Using CP2K and PBE, a series of runs was performed on Ca2LiMg (Heusler) to locate the biaxial strain in the (001) plane at which its volume per atom equals 31.93 Å³ within 0.01 Å³. Only the following settings can be computed: -1.5, -1, -0.5 and 0 %.

The value obtained at -1.5 %, the starting point, is 31.86 Å³. The result up to this point is too low. Given that stretching a crystal usually gives it more volume, the setting -1 % is taken next, and it gives 31.93 Å³. As this lies within the tolerance around the target value, 31.93 Å³, the search stops here after two runs.